We looked for the thickness of a film with (100) faces at which Mg3Zn2O5 (C2/m) has an electron affinity of 4.01 eV, to within 0.01 eV, using PBE in Quantum ESPRESSO 7.5. Only the settings 4.4, 8.7, 13.1 and 17.5 Å were available for the runs.

We started at 17.5 Å, which gave 3.88 eV. After the first run at the end of the range gave too low a value, the only settings left were on one side of it. We ran 13.1 Å next. The result was 3.91 eV.

The change was in the right direction and not large enough, so the next run went further, to 4.4 Å, giving 4.04 eV. The results at 4.4 Å and 13.1 Å bracketed the target. A run at 8.7 Å, in between, gave 4.01 eV. With 4.01 eV at 8.7 Å, the 4.01 eV target was reached in four runs.